This study searches 10 crystals of space group Cc that contain sulfur for a formation energy of -0.20 eV/atom within 0.02 eV/atom. Each candidate is evaluated in turn with PBEsol as implemented in the unnamed code. Each candidate is listed below together with its mean atomic mass, which is known beforehand.

| candidate | mean atomic mass (u) |
|---|---|
| Ag2HgSnTe3S | 118.74 |
| MgAg2SnTe3S | 96.70 |
| Ga2TeSeS | 75.62 |
| AlGaTeS2 | 57.69 |
| In2SeS2 | 74.55 |
| GaCdCuS3 | 56.98 |
| NaH3SO5 | 13.81 |
| GaCuTeS | 73.23 |
| Cd3Se2S | 87.87 |
| Al2TeSeS | 58.52 |

In the case of crystals of space group Cc that contain sulfur, earlier work shows that a higher mean atomic mass is largely associated with a higher formation energy, and the search is steered accordingly.

1. The search starts with In2SeS2, yielding -0.54 eV/atom.
2. As this falls short of the target, a crystal with a higher mean atomic mass is chosen next: Ag2HgSnTe3S, with 118.74 u, which gives -0.12 eV/atom.
3. With the value too high, a lower mean atomic mass is sought, and MgAg2SnTe3S (96.70 u) is selected. It returns -0.32 eV/atom.

On the basis of the results obtained and the rule guiding the search, the sought crystal is expected to have a mean atomic mass between 96.70 u and 118.74 u. None of the remaining untested candidates falls within this interval, and the search therefore ends without a match after three runs. The closest result was obtained for Ag2HgSnTe3S, at -0.12 eV/atom.